### Adjusting the biaxial strain in the (001) plane to set the minimum direct gap of HC5SIO (P2_1/c)

Calculations at the GLLB-SC level in GPAW were used to locate the biaxial strain in the (001) plane at which HC5SIO (P2_1/c) attains a minimum direct gap of 1.933 eV, to within 0.004 eV. Prior to these calculations, all structures were relaxed with HSE06+D3. Runs can be carried out only at -0.8, 0, +0.8 and +1.6 %, with no intermediate settings.

Starting at 0 %, we obtain 1.947 eV. With the value above the target and only one point available, we added a run at +0.8 %, which yields 1.989 eV.

The last step went in the wrong direction, so the next run was made on the other side, at -0.8 %, giving 1.932 eV. Since this is within the tolerance, the search is complete after three runs.